## Screening crystals that contain phosphorus for a target Debye temperature

Aim: among 9 crystals that contain phosphorus, find one with a Debye temperature of 344 K, within 4 K. Candidates are calculated one by one with PET-OMAD-S in UPET. Known in advance for all candidates: the mean atomic mass.

<table>
<tr><th>candidate</th><th>structure</th><th>mean atomic mass (u)</th></tr>
<tr><td>In7SbAs5P</td><td>R3m</td><td>95.08</td></tr>
<tr><td>Ga3InSb3P</td><td>R3m</td><td>90.03</td></tr>
<tr><td>Al2InSbP2</td><td>Cm</td><td>58.75</td></tr>
<tr><td>Cd2SiGeAsP3</td><td>P1</td><td>61.67</td></tr>
<tr><td>GaIn3As2P2</td><td>R3m</td><td>78.25</td></tr>
<tr><td>Ag2AsPN4</td><td>I-4</td><td>47.21</td></tr>
<tr><td>Mg2GeSnP4</td><td>I-4</td><td>45.48</td></tr>
<tr><td>AlIn2SbP2</td><td>P3m1</td><td>73.39</td></tr>
<tr><td>AlGaIn2P4</td><td>Cm</td><td>56.28</td></tr>
</table>

Earlier results for crystals that contain phosphorus show that a higher mean atomic mass mostly goes with a lower Debye temperature. This guides the choice of the next candidate.

Starting with Ga3InSb3P, the Debye temperature comes out as 239 K. Being below the target, this result points to a crystal with a lower mean atomic mass. Al2InSbP2, whose mean atomic mass is 58.75 u, gives 324 K. The last two results, joined by a straight line, place the target near a mean atomic mass of 51.39 u. Of the remaining candidates, Ag2AsPN4 (47.21 u) is closest. Result 426 K. A straight line through the last two results puts the target at a mean atomic mass of about 56.49 u. Nearest among those left: AlGaIn2P4 (56.28 u), giving 342 K. That matches the target within tolerance. The search ends with this crystal.